Which of these 10 crystals that contain selenium has a band gap of 2.43 eV, within 0.10 eV? I calculate the band gap one candidate at a time, with PBEsol in FLEUR. The geometries come from an earlier PBE relaxation.

I already have the mean atomic mass for each candidate. It is listed here:

```
candidate	mean atomic mass (u)
Be4Se3S (P-43m)	38
Ge3SnTe2Se2 (Pm)	94
Al2GaInSe6 (R3)	71
ZnCdSeS (R3m)	72
MgHgTeSe (R3m)	108
Li2Se (antifluorite)	31
Cd2SnSe3 (I4/mmm)	97
LaAgSeO (P3m1)	85
Cd4SeS3 (P3m1)	78
GeSn2Se3 (P-3m1)	91
```

I rely on a trend seen in earlier results for crystals that contain selenium: a higher mean atomic mass usually means a smaller band gap.

First candidate: LaAgSeO. Result: 0.00 eV. That is below the target. Next is Be4Se3S, with a lower mean atomic mass of 38 u. Result: 2.46 eV. That is the crystal sought. I needed two runs to find it.